Which biaxial strain in the (100) plane gives Ge5SnN8 (Pm) the right mean nearest-neighbour distance

So, for Ge5SnN8 (Pm): which biaxial strain in the (100) plane brings its mean nearest-neighbour distance to 1.8640 Å, to within 0.0006 Å? We'll work it out with PBE, using the unnamed code. Keep in mind that the choices are -1, -0.5, 0, +0.5 and +1 %. We can't do a run at any other setting.

The first run, at -1 %, gives 1.8613 Å.
The value so far is too low, and we know that stretching a crystal usually moves its atoms apart. That points us to -0.5 %, which gives 1.8644 Å.
So we're within the tolerance, and that ends the search.
To hit 1.8640 Å exactly, interpolation between the runs suggests about -0.565 %.